This search varies the pressure for ScPdSb (half-Heusler). The target is a mean nearest-neighbour distance of 2.6856 Å, give or take 0.0020 Å. The calculations use LDA in GPAW. We can run at 0, 1.5, 3 and 6 GPa. No other settings are possible.

A run at 0 GPa comes first. It gives 2.6972 Å. The value so far is too high. We know that pressure usually brings the atoms closer together. This points to 1.5 GPa as the next setting. It gives 2.6864 Å. This falls within the tolerance of the target value, 2.6856 Å. The search ends after two runs.